Candidates among crystals that contain beryllium with a prescribed minimum optical phonon frequency

Which of 12 crystals that contain beryllium has a minimum optical phonon frequency of 174.55 cm⁻¹, within 8.00 cm⁻¹? The minimum optical phonon frequency is calculated for one candidate at a time, with PBEsol in the unnamed plane-wave code.

The mean nearest-neighbour distance of each candidate, known from earlier calculations, is listed in the following table.

| candidate | structure | mean nearest-neighbour distance (Å) |
|---|---|---|
| ZnBeS2 | R3m | 2.1507 |
| BePbN2 | I-42d | 1.8904 |
| KBeN | Cmce | 2.0432 |
| Be3CdSeS3 | R3m | 2.1676 |
| BeGeN2 | I-42d | 1.7908 |
| BeCd2Se3 | Cc | 2.3606 |
| MgBePb2As4 | I-4 | 2.4139 |
| MgBe2N2 | P-3m1 | 1.8505 |
| BeSO4 | I-4 | 1.5039 |
| BeTeO4 | I-4 | 1.6592 |
| ZnBeS2 | Pmc2_1 | 2.1537 |
| TaBe2 | cubic Laves | 2.4201 |

A trend known from earlier results for crystals that contain beryllium was used: a larger mean nearest-neighbour distance mostly goes with a lower minimum optical phonon frequency.

The calculation for the first candidate, KBeN, yields 79.49 cm⁻¹. With the result too low, BeTeO4 is taken next, as its mean nearest-neighbour distance of 1.6592 Å is smaller. It gives 150.64 cm⁻¹. A straight line through the last two results puts the target at a mean nearest-neighbour distance of about 1.5302 Å. Of the remaining candidates, BeSO4 comes closest with 1.5039 Å, and it gives 169.01 cm⁻¹. The target 174.55 cm⁻¹ is thereby met, so this crystal was taken as the one looked for.